An effective hole mass of 0.5 mₑ, within 0.1 mₑ, is to be found among 10 crystals of space group Cm. Calculations with rev-vdW-DF2 in CP2K are carried out for one candidate at a time. Relaxation of the crystal structures had been carried out with PBE+D3(BJ) before the present calculations were made.

The band gap of each candidate is known from earlier calculations and is listed in the table below.

\begin{tabular}{lr}
\hline
candidate & band gap (eV) \\
\hline
ZrHf2Se4S2 & 0.37 \\
In3Se2S & 0.33 \\
W2Mo2SeS7 & 0.77 \\
W2MoSeS5 & 0.79 \\
Hf5Se4S6 & 0.56 \\
Mo5Te3Se7 & 0.68 \\
WMoTe4 & 0.69 \\
W2MoSe2S4 & 0.79 \\
Hf3Se5S & 0.48 \\
W3MoSe2S6 & 0.78 \\
\hline
\end{tabular}

In earlier results for crystals of space group Cm, the effective hole mass mostly rises with the band gap, a larger band gap going with a larger effective hole mass. This trend guides the selection.

1. As the first candidate, Mo5Te3Se7 is taken. Its effective hole mass comes out as 1.0 mₑ.
2. Since the value exceeds the target, a candidate with a smaller band gap is chosen, namely Hf3Se5S (0.48 eV). The calculation yields 0.3 mₑ.
3. A straight line through the last two points meets the target at a band gap of about 0.54 eV. The candidate nearest to this among those left is Hf5Se4S6 (0.56 eV), which gives 0.5 mₑ.

This crystal is therefore the one that was sought, and the search ends.